We search 10 films that contain platinum for a density of states near the Fermi level of 0.310 states/eV per atom. The tolerance is 0.010 states/eV per atom. Candidates are calculated one at a time with r2SCAN in the unnamed code.

The following table lists the mean nearest-neighbour distance of the candidates. All values come from earlier calculations.

| candidate | crystal structure | film | mean nearest-neighbour distance (Å) |
|---|---|---|---|
| Ni4PtSi5(001) | – | 14 Å, Pt at the surface | 2.28 |
| Al6CuPt2(100) | I4/mmm | 8.3 Å | 2.48 |
| PtSi(001) | Pnma | 9.0 Å | 2.39 |
| TiPt3(111) | Cu3Au type | 11.3 Å | 2.67 |
| NiPt3Si4(010) | P2_1/m | 7.1 Å | 2.30 |
| Pt2Si(10-10) | P-62m | 5.6 Å | 2.37 |
| Fe3Co5Pt2(110) | – | 10 Å, Pt at the surface | 2.41 |
| Ti2Pt6Si3Ge(100) | – | 8 Å, Ti at the surface | 2.47 |
| Fe3Pt(311) | Cu3Au type | 4.4 Å | 2.49 |
| Co2PtSi6(001) | Immm | 11.5 Å | 2.29 |

The trend holds within films that contain platinum. Earlier results link a larger mean nearest-neighbour distance to a higher density of states near the Fermi level in most cases. So the mean nearest-neighbour distance guides the choice.

First candidate: NiPt3Si4(010), with a density of states near the Fermi level of 0.335 states/eV per atom.

Too high. The next choice is Ni4PtSi5(001), whose mean nearest-neighbour distance is smaller, at 2.28 Å. Its result is 0.305 states/eV per atom.

Ni4PtSi5(001) meets the target, with 0.305 states/eV per atom. The search took two runs.